Target: a density of 6.527 g/cm³ for WO3 (P6/mmm), within 0.010 g/cm³. I vary the pressure and calculate with PBEsol, using the unnamed code. I can only run the calculation at 0, 1.5, 3 and 6 GPa.

I begin with 0 GPa and get 6.428 g/cm³. The value so far is too low. Since pressure raises the density, I moved to 3 GPa, which gave 6.531 g/cm³. That is within the tolerance, so I stop here. By interpolation, I estimate 6.527 g/cm³ at about 2.88 GPa.